The search described below seeks the strain along [0001] under uniaxial stress at which Sr2N (R-3m) has a volume per atom of 30.17 Å³, within 0.02 Å³, with every run done with r2SCAN in VASP 6.6.1. Runs are available at -0.5, 0, +0.5 and +1 % and at no other settings, which means the setting in question can only be one of these.

The initial run is made at -0.5 % and gives 29.77 Å³. It is known that stretching a crystal usually gives it more volume. With the current value too low, this pointed the search toward +0.5 %, and the run there gave 30.05 Å³.

Drawing a straight line through the two most recent points puts the target at roughly +0.93 %, and the run at +1 %, the nearest available setting, yields 30.18 Å³. This lies within the tolerance, so the search ends here after three runs.